This search concerns MgHgS2 (P3m1) and its density. The target is 5.14 g/cm³, with a tolerance of 0.04 g/cm³. The setting to vary is the share of S replaced by Se, and the runs use PBEsol in VASP. Runs can be carried out at 0, 16.7, 66.7, 83.3 and 100 % and at no other settings.

The first run is at 83.3 %. It gives 5.65 g/cm³. The result is above the target. A single run gives no direction. So a second run follows at 100 %, and it gives 5.76 g/cm³.

The last two runs define a straight line. That line meets the target at about 6 %. The next run is at the nearest available setting, 0 %, and gives 5.00 g/cm³. A straight line through the last two runs reaches the target at about 18 %. The nearest available setting is 16.7 %. It gives 5.15 g/cm³. That meets the target of 5.14 g/cm³. No further runs are needed.